## Screening crystals of space group R-3m that contain arsenic for a target density

We sought, among 10 crystals of space group R-3m that contain arsenic, a crystal with a density of 4.7 g/cm³ to within 0.3 g/cm³. Candidates were calculated one after another with PET-OMat-S using UPET.

The known values of the mean atomic mass for the candidates are given in the following table.

```
candidate  mean atomic mass (u)
Al4As3                    47.53
Rb3Ag3As2                 91.23
Rh4SbAs                  101.39
HgAsSe2                  108.36
SrAs2C                    62.37
Os6GeAs                  161.12
Zn6AsP3                   56.01
GaInAs2                   83.60
CaAs2C                    50.48
Rh4PbAs                  115.63
```

Earlier results for crystals of space group R-3m that contain arsenic show that those with a higher mean atomic mass mostly have a higher density. This trend was used to guide the choice among the candidates. The calculation for Os6GeAs, taken first, gives 17.8 g/cm³. To lower the result, we selected a crystal with a lower mean atomic mass: Zn6AsP3, at 56.01 u. Its calculation yields 4.8 g/cm³. This agrees with the target of 4.7 g/cm³ within the tolerance, so this crystal is the one sought, identified after two runs.